**Searching crystals of space group P3m1 that contain nitrogen for a wanted maximum zone-centre phonon frequency without LO shift**

The question is which of 11 crystals of space group P3m1 that contain nitrogen has a maximum zone-centre phonon frequency without LO shift of 698 cm⁻¹, within 6 cm⁻¹. It is answered by calculating the maximum zone-centre phonon frequency without LO shift of the candidates one by one, with PET-OMat-S in UPET 0.3.1.

The table below gives the known mean atomic mass of all candidates.

| candidate | mean atomic mass (u) |
|---|---|
| ZrVN2 | 42.5 |
| NbVCN | 42.5 |
| Ni2NCl | 41.7 |
| Zr2NbCN2 | 52.6 |
| Ta2W4CN5 | 98.3 |
| ZrCrMo4N6 | 50.9 |
| TiTaNbN3 | 60.6 |
| GaB2PN2 | 25.1 |
| TaCrN2 | 65.2 |
| Hf2VCN2 | 74.7 |
| CdSnSbN | 91.7 |

The choice of candidates can be guided by earlier results for crystals of space group P3m1 that contain nitrogen. In those, the maximum zone-centre phonon frequency without LO shift was mostly lower when the mean atomic mass was higher.

First, CdSnSbN is calculated, and a value of 533 cm⁻¹ is found.

A lower mean atomic mass should bring the value up, so TaCrN2 is chosen, with 65.2 u. Its result is 570 cm⁻¹.

The result lies below the target. For this reason ZrVN2 is taken next, as its mean atomic mass is lower (42.5 u). A value of 546 cm⁻¹ is obtained.

For ZrVN2, the result moved away from the target rather than towards it. It can be seen that mean atomic mass is not the only thing that matters. The search is therefore carried on. A lower mean atomic mass should bring the value up, so GaB2PN2 is chosen, with 25.1 u. Its result is 1079 cm⁻¹.

From the last two results, a straight line suggests a mean atomic mass of about 37.5 u. The candidate closest to this is Ni2NCl, with 41.7 u, and a value of 695 cm⁻¹ is found.

With 695 cm⁻¹, the result for Ni2NCl lies within the tolerance, so the search is finished.